# The biaxial strain in the (110) plane at which Ba2AgSb (Heusler) reaches a given density

This part of the data set asks at which biaxial strain in the (110) plane the density of Ba2AgSb (Heusler) reaches 5.719 g/cm³, within 0.008 g/cm³. The answer comes from calculations with PBE in VASP. The settings covered by the runs are -1, -0.5, 0, +0.5 and +1 %. No other settings can be checked with this data.

The first run, at +1 %, gives 5.678 g/cm³.

We know that stretching a crystal usually lowers its density. With the value so far too low, the next run is placed at 0 %. It gives 5.754 g/cm³.

The last two runs define a straight line that meets the target at about +0.46 %. The nearest setting available is +0.5 %, where the calculation gives 5.716 g/cm³.

This is within the tolerance, and the search ends after three runs.